The aim here is to identify, among 12 arsenic-doped crystals, a crystal whose change in volume per atom equals 5.41 % within 0.30 %. Candidates are calculated one after another with PBEsol in Quantum ESPRESSO 7.5. For each candidate, the distance to the site's neighbours has been determined in earlier calculations. These values are collected below.

```
candidate,crystal structure,defect,mean distance to neighbours (Å)
NbPO5,P4/nmm,"As-doped, cell of 28 atoms",1.693
TiSi3O8,Immm,"As-doped, cell of 36 atoms",2.331
ZnCd2S3,P3m1,"As-doped, cell of 24 atoms",2.565
RbKSe3,P1,"As-doped, cell of 30 atoms",2.408
Ti2Si3Ge,C222_1,"As-doped, cell of 24 atoms",2.851
SnO2,I4_1/amd,"As-doped, cell of 30 atoms",2.527
HgS,P6_3mc,"As-doped, cell of 36 atoms",2.546
ZnS,P6_3mc,"As-doped, cell of 48 atoms",2.381
Rh3Pb2Se2,R-3m,"As-doped, cell of 28 atoms",2.649
RuO2,P4_2/mnm,"As-doped, cell of 24 atoms",2.248
MnS,R-3m,"As-doped, cell of 28 atoms",2.535
Cu4Te3Se,P-6m2,"As-doped, cell of 32 atoms",2.593
```

In earlier results for arsenic-doped crystals, the distance to the site's neighbours and the change in volume per atom mostly move in opposite directions, those with a larger distance to the site's neighbours having a smaller change in volume per atom. This serves as a guide to the choice.

1. The search begins with As-doped HgS, whose change in volume per atom is calculated to be 0.52 %.
2. To raise the result, the search moves to a smaller distance to the site's neighbours, selecting As-doped RuO2 (2.248 Å). The value obtained is 5.44 %.

This crystal thus satisfies the criterion, and the search ends here.